**Finding the strain along [0001] under uniaxial stress that gives LaCu2 (P6/mmm) a chosen volume per atom**

For LaCu2 (P6/mmm), we look for the strain along [0001] under uniaxial stress at which the volume per atom comes to 20.85 Å³, within 0.01 Å³. Each run is a calculation with PBE in SIESTA 5.4.2. Calculations are available only at the following settings: 0, +0.8, +1.6 and +2.4 %.

The first run, at 0 %, gives 20.78 Å³. The value so far is too low. Since stretching a crystal usually gives it more volume, the next setting should lie on the side this indicates, so we try +1.6 %. It gives 20.93 Å³.

A linear estimate from the last two runs puts the target at about +0.75 %. The nearest setting we can use is +0.8 %, and it gives 20.85 Å³. This lies close enough to the target, and we stop here.